**Setting the volume per atom of LuInAu2 (Heusler) by means of the biaxial strain in the (001) plane**

At what biaxial strain in the (001) plane does the volume per atom of LuInAu2 (Heusler) come to 21.094 Å³, within 0.030 Å³? Calculations with SevenNet-l3i5 in SevenNet 0.13.0 provide the answer. Only a fixed set of settings could be run, namely -3, -1.5, 0, +1.5 and +3 %.

The first run, at 0 %, gave 20.768 Å³. The last result was too low, and because stretching a crystal usually gives it more volume, the following run used +1.5 %. It returned 20.919 Å³. According to a linear estimate, the target lies at about +3.2 %. The run at +3 %, as close to this as the settings allow, gave 21.079 Å³. This falls within the tolerance, and the search was complete.